At which biaxial strain in the (0001) plane does the volume per atom of YScInN3 (P-3m1) reach 13.371 Å³, within 0.020 Å³? I ran PBE calculations in VASP to find out. Calculations were possible at -0.75, 0, +0.75 and +1.5 %, and at no other settings.

At 0 % the result is 13.090 Å³. The value so far is too low. Since stretching a crystal usually gives it more volume, the next run goes to +1.5 %, which gives 13.385 Å³. That is within the tolerance, so the search stops here.